The task is to find out at which share of Sb replaced by As the mean nearest-neighbour distance of ScSbTe2Se (single layer) equals 2.887 Å, within 0.004 Å, using calculations with WC in SIESTA. Only the settings 0, 33.3, 66.7 and 100 % can be used for the runs, so we have to pick from this list.

At 100 %, the first calculation gives 2.814 Å. Here is what we know so far: the first run used the end of the range, and its value is too low. The remaining settings all lie on one side of it. Trying 66.7 % next, we get 2.816 Å. The last step went the right way but not far enough, so we go further, to 33.3 %. This gives 2.833 Å. We moved in the right direction, but not far enough yet. The next run is at 0 %, and it gives 2.890 Å. This falls within the tolerance, so the search is finished. Between the runs, the value should pass 2.887 Å at about 1.8 %, if we interpolate.